## Choosing the thickness of a hydrogen-capped film with (111) faces for a target minimum direct gap in Si (diamond)

The task is to find the thickness of a hydrogen-capped film with (111) faces at which the minimum direct gap of Si (diamond) reaches 1.526 eV, within 0.009 eV. We answer this with RPBE calculations in SIESTA 5.4.2. You can pick from 9.5, 12.6, 15.8 and 18.9 Å, and no other settings are possible for the runs.

The first setting is 12.6 Å, which gives 1.617 eV.

Too high so far. To see which way the value moves, we try 18.9 Å and get 1.524 eV. That is close enough to 1.526 eV, and the search ends after two runs.